Target: a density of states near the Fermi level of 0.917 states/eV per atom, within 0.004 states/eV per atom, for Fe2GeP (P-6m2). Setting varied: pressure. Method: PBEsol in GPAW. Only the settings 0, 2.5, 5, 7.5 and 10 GPa can be computed.

The search starts at 0 GPa, which gives 0.942 states/eV per atom. An extreme setting was tried first and returned a value above the target. The search continues on the one side left, with 5 GPa, which gives 0.895 states/eV per atom. The linear estimate from the last two runs is about 2.7 GPa. The closest setting available is 2.5 GPa, which gives 0.917 states/eV per atom. This matches the target within the tolerance. The search ends here, after three runs.

The runs, in the order performed, are as follows.

| pressure (GPa) | DOS within 0.2 eV of the Fermi level (states/eV per atom) |
|---|---|
| 0 | 0.942 |
| 5 | 0.895 |
| 2.5 | 0.917 |